We have 12 crystals of four elements and want the one whose minimum direct gap is 4.3 eV, give or take 0.2 eV. Using HSE03 in VASP 6.6.1, we compute the minimum direct gap candidate by candidate. The crystal structures had been relaxed beforehand, using PBEsol.

Each candidate's mean atomic mass is known in advance, and the table lists it.

```
candidate	mean atomic mass (u)
ScAlIn2O6 (R3)	39.76
HfTiPb2O6 (R3m)	73.68
Sr2ZrTiO6 (P4mm)	41.03
YScInN3 (Imm2)	48.45
HgPbSeS (P3m1)	129.71
HfTiPb2O6 (P4/mmm)	73.68
Ge6Te2Se3S (Cm)	80.00
Hf2SiGeO8 (Cmm2)	48.81
TiZnGaIr (F-43m)	93.80
Sc2ZrPbO6 (R32)	48.43
TaZnSbO6 (F-43m)	51.56
MgZnCdS3 (P3m1)	49.71
```

Earlier results for crystals of four elements show that those with a higher mean atomic mass mostly have a smaller minimum direct gap. We use this to guide the choice. We begin with YScInN3, which gives 2.5 eV. That is too low, so next we take a crystal with a lower mean atomic mass: Sr2ZrTiO6, whose mean atomic mass is 41.03 u. It gives 3.6 eV. Too low, so we move to a lower mean atomic mass and try ScAlIn2O6 (39.76 u), which gives 4.4 eV. That matches 4.3 eV within the tolerance, so this crystal is our answer.